# CdSiGeSnO7 (P1): setting the volume per atom by strain along [010] under uniaxial stress

At what strain along [010] under uniaxial stress does the volume per atom of CdSiGeSnO7 (P1) reach 12.524 Å³, within 0.008 Å³? Calculations with PET-OMAD-S in UPET answer this. For this search, the available settings are -2.4, -1.2, 0, +1.2 and +2.4 %. Values in between cannot be calculated.

At 0 %, the first run gives 12.489 Å³. We know that stretching a crystal usually gives it more volume. The current value is too low. This points to +1.2 % as the next setting. The result is 12.526 Å³. That is close enough to 12.524 Å³. The search stops after two runs. An interpolation between runs suggests exactly 12.524 Å³ at roughly +1.14 %.